# Searching crystals of two elements for a target density

The question here is which of 14 crystals of two elements has a density of 5.250 g/cm³, within 0.200 g/cm³. We calculate the density one candidate at a time, with revPBE+D3(BJ) in CP2K 2026.2.

For every candidate the mean atomic mass is known in advance, as shown here.

<table>
<tr><th>candidate</th><th>structure</th><th>mean atomic mass (u)</th></tr>
<tr><td>CaO</td><td>rock salt</td><td>28.0</td></tr>
<tr><td>HgSe</td><td>wurtzite</td><td>139.8</td></tr>
<tr><td>CeO2</td><td>fluorite</td><td>57.4</td></tr>
<tr><td>GaF3</td><td>R-3c</td><td>31.7</td></tr>
<tr><td>Bi2Te3</td><td>R-3m</td><td>160.2</td></tr>
<tr><td>InSb</td><td>wurtzite</td><td>118.3</td></tr>
<tr><td>Al2O3</td><td>Cmcm</td><td>20.4</td></tr>
<tr><td>MgF2</td><td>rutile</td><td>20.8</td></tr>
<tr><td>CaTe</td><td>rock salt</td><td>83.8</td></tr>
<tr><td>GeO2</td><td>Ima2</td><td>34.9</td></tr>
<tr><td>CdSe</td><td>wurtzite</td><td>95.7</td></tr>
<tr><td>BN</td><td>WC type</td><td>12.4</td></tr>
<tr><td>CdCl2</td><td>R-3m</td><td>61.1</td></tr>
<tr><td>LaH2</td><td>fluorite</td><td>47.0</td></tr>
</table>

The search draws on a trend seen in earlier results for crystals of two elements: a higher mean atomic mass mostly comes with a higher density.

The first candidate is GaF3, and its density comes out at 4.353 g/cm³. That is too low, so we move to a crystal with a higher mean atomic mass: CeO2, at 57.4 u. It gives 7.067 g/cm³. A linear estimate from the last two results points to a mean atomic mass of roughly 40.2 u. We take GeO2, at 34.9 u the nearest one left, and obtain 3.076 g/cm³. From the last two results, a linear estimate gives a mean atomic mass of about 47.2 u. LaH2, at 47.0 u, is the closest remaining candidate, and the calculation gives 5.383 g/cm³. This crystal meets the target within the tolerance. The search took four runs in total.